Finding the biaxial strain in the (100) plane at which SrSnO3 (Imma) has a given band gap

We want the band gap of SrSnO3 (Imma) to be 3.309 eV, within 0.040 eV. The question is which biaxial strain in the (100) plane gives this. Calculations with HSE06 in VASP answer it. A calculation is possible at -2, -1, 0, +1 and +2 %, but at no other setting.

We start at 0 %. The result is 3.494 eV. The value is above the target. We do not yet know the direction. A second run at +1 % gives 3.314 eV. This is within the tolerance, so the search ends.